Runs with PBEsol in VASP are used to locate the biaxial strain in the (10-10) plane at which the density of Cd (hcp) equals 9.03 g/cm³, within 0.02 g/cm³. Settings that can be run are limited to -1.5, -0.75, 0, +0.75 and +1.5 %.

The first calculation, at 0 %, yields 8.93 g/cm³. Current value: too low. Since stretching a crystal usually lowers its density, the next setting is -0.75 %. Result: 9.03 g/cm³. That meets the target 9.03 g/cm³ within tolerance. Search stopped after two runs.